Searching films that contain cadmium for a target surface energy

This search looks for a surface energy of 0.53 J/m², within 0.01 J/m², among 8 films that contain cadmium. Each candidate is calculated in turn with PBE+D3(BJ) in CP2K 2026.2. The table gives the mean nearest-neighbour distance of the candidates, taken from earlier calculations.

| candidate | crystal structure | film | mean nearest-neighbour distance (Å) |
|---|---|---|---|
| CaCd2P2(11-20) | P-3m1 | 6.5 Å | 2.6719 |
| ZnCdTe2(110) | I-42d | 11.1 Å | 2.6748 |
| CdS(10-10) | wurtzite | 10.7 Å | 2.5029 |
| CdSnS2(110) | P4/mmm | 11.1 Å | 2.6803 |
| CdSe(10-10) | wurtzite | 11.2 Å | 2.6218 |
| CdSiAs2(11-20) | R3m | 6.1 Å | 2.4269 |
| ZnCdSeS(11-20) | R3m | 8.1 Å | 2.3879 |
| CaCdAsBr(11-20) | P-6m2 | 9.6 Å | 2.7325 |

Earlier results for films that contain cadmium show that a larger mean nearest-neighbour distance mostly goes with a lower surface energy. This trend guides the choice of candidates.

Our first candidate, CdS(10-10), yields 0.51 J/m². This falls short of the target. The next candidate has a smaller mean nearest-neighbour distance. We choose CdSiAs2(11-20), with 2.4269 Å, which yields 0.48 J/m². The result for CdSiAs2(11-20) moved away from the target, against the rule of thumb. The mean nearest-neighbour distance is therefore not the only factor. The search continues. Since the value is below the target, we try ZnCdSeS(11-20), with a smaller mean nearest-neighbour distance of 2.3879 Å. This gives 0.53 J/m². The target, 0.53 J/m², is thus met by this crystal. In total the search took three runs.